The task is to find, among 11 crystals that contain calcium, one whose elastic constant C12 is 100 GPa to within 3 GPa. Each candidate is calculated separately with PET-OMat-S in UPET. For each candidate the mean nearest-neighbour distance is already known from earlier calculations:

| candidate | structure | mean nearest-neighbour distance (Å) |
|---|---|---|
| CaCd | CsCl type | 3.3351 |
| Ca6SbPN2 | P4/mmm | 2.5871 |
| CaMgCdS3 | P-62m | 2.5851 |
| Ba3CaP2O | P4/mmm | 2.7365 |
| Ca2TiCoO6 | P4/mmm | 2.0423 |
| BaCaLi2Bi2 | P-3m1 | 3.0906 |
| Ca2VBO6 | R3 | 1.7115 |
| CaGaNi2Si | I4mm | 2.4746 |
| Ca2PH | P3m1 | 2.5335 |
| CaLi2 | P6_3/mmc | 3.2517 |
| CaMnPb | P4/nmm | 3.0195 |

For crystals that contain calcium, earlier results show that mean nearest-neighbour distance and elastic constant C12 mostly move in opposite directions: a larger mean nearest-neighbour distance usually means a lower elastic constant C12. The choice follows from this.

1. For the first candidate, CaMgCdS3, the calculation gives 43 GPa.
2. Since the value is too low, we choose Ca2VBO6, whose mean nearest-neighbour distance is smaller, at 1.7115 Å. Its result is 100 GPa.

This crystal meets the target of 100 GPa within the tolerance, so it is the one we wanted.